Finding the thickness of a film with (11-20) faces that gives MgZn2CdS4 (P3m1) a chosen band gap

Using PBE in GPAW, I searched for the thickness of a film with (11-20) faces at which MgZn2CdS4 (P3m1) has a band gap of 2.380 eV, with a tolerance of 0.030 eV. For this part of the report, the only settings that could be modelled were 4, 6, 7.9 and 9.9 Å.

A first run was made at 4 Å, and the result is 2.864 eV. The first run used the setting at one end of the available range, and the value it gave was too high. This meant that only the settings on one side of it were left to try, so the next run used 7.9 Å, which gave 2.388 eV. As this falls within the tolerance, no further runs were needed.